Using PBEsol in VASP, we look for the biaxial strain in the (001) plane that brings the band gap of Ca2ZrSnS6 (P2_1/c) to 0.63 eV, within 0.01 eV. Keep in mind, though, that runs are possible at -0.8, 0, +0.8 and +1.6 % and nowhere in between.

First we try 0 %. That gives 0.71 eV. That is too high, and from a single run we can't tell which way to move, so the second run goes at −0.8 %. It gives 0.80 eV. Drawing a straight line through the last two points puts the target near +0.71 %, so we go to +0.8 %, the closest available setting, and get 0.63 eV. This lands close enough to 0.63 eV, so we are done after three runs.